**Searching over the strain along [100] under uniaxial stress for a target minimum direct gap in BaCaTi2O6 (Imm2)**

The task is to find the strain along [100] under uniaxial stress at which BaCaTi2O6 (Imm2) has a minimum direct gap of 2.400 eV, within 0.007 eV. The calculations are carried out with AM05 in VASP 6.6.1. Each crystal structure was first relaxed with PBE, and the calculations were then performed on the relaxed structures. The runs are restricted to -3, -2, -1 and 0 %, and no other settings can be used.

We start at 0 %, which gives 2.415 eV.

At the extreme setting the value is too high. With no setting further out to try, the search has to continue on the opposite side, and -2 % is the next candidate. Its result is 2.345 eV.

The results at -2 % and 0 % bracket the target. A run at -1 %, in between, gives 2.379 eV.

Neither -1 % nor 0 % gives a result within the tolerance, even though the target of 2.400 eV lies between them and they are adjacent settings. The closest result is that of 0 %, namely 2.415 eV, and a linear estimate places the target at about -0.4 %.